### Target band gap for In2CdO4 (spinel): scan of biaxial strain in the (110) plane

Calculations with PBE in VASP determine the biaxial strain in the (110) plane that brings the band gap of In2CdO4 (spinel) to 0.705 eV within 0.009 eV. Runs are possible only at 0, +0.75, +1.5 and +2.25 %.

First run at +0.75 % gives 0.837 eV. The value is too high, and the direction is not yet known. A second run at 0 % gives 0.891 eV. By a straight line through the last two runs, the target lies at about +2.58 %. Run at +2.25 %, the nearest available: 0.706 eV. With 0.706 eV at +2.25 %, the target of 0.705 eV is met after three runs.